### Search for a prescribed density of states near the Fermi level among films with (100) faces

PBE calculations in CP2K, one candidate at a time, are used to find which of 16 films with (100) faces reaches a density of states near the Fermi level of 0.472 states/eV per atom within 0.030 states/eV per atom.

Earlier calculations give the mean nearest-neighbour distance of each candidate:

```
candidate        crystal structure                     film  mean nearest-neighbour distance (Å)
LuTi2Ge2Sb(100)                  –   7 Å, Lu at the surface                                 2.68
AlNiPdBi(100)               Pmn2_1                   12.5 Å                                 2.55
Cu2Pd5(100)                   C2/m                    5.5 Å                                 2.63
TiNbSi2(100)                  Immm                    5.4 Å                                 2.58
NiSi(100)                        –  10 Å, Si at the surface                                 2.28
Ni2PbSb3(100)                    –  10 Å, Pb at the surface                                 2.53
NiAs2(100)                    Pnnm                    9.3 Å                                 2.32
Nb3B2(100)                  P4/mbm                   12.4 Å                                 2.18
PtMo(100)                     Pmma                   11.2 Å                                 2.71
TaV(100)                      Cmmm                    8.0 Å                                 2.61
W3P2C(100)                       –    9 Å, C at the surface                                 2.30
NbW(100)                         –  10 Å, Nb at the surface                                 2.71
NiRuGe2(100)                  P2_1                    9.5 Å                                 2.44
PtGe(100)                     Pnma                    8.7 Å                                 2.51
Ni2Sb3P(100)                     –   10 Å, P at the surface                                 2.40
HfTiN(100)                    Cmmm                   10.4 Å                                 2.13
```

Earlier results for films with (100) faces show that a larger mean nearest-neighbour distance mostly goes with a higher density of states near the Fermi level, which guides the choice. The first candidate, LuTi2Ge2Sb(100), gives 0.796 states/eV per atom. This is too high, so a crystal with a smaller mean nearest-neighbour distance follows: PtGe(100) (2.51 Å), giving 0.459 states/eV per atom. The search stops here: this is the crystal sought.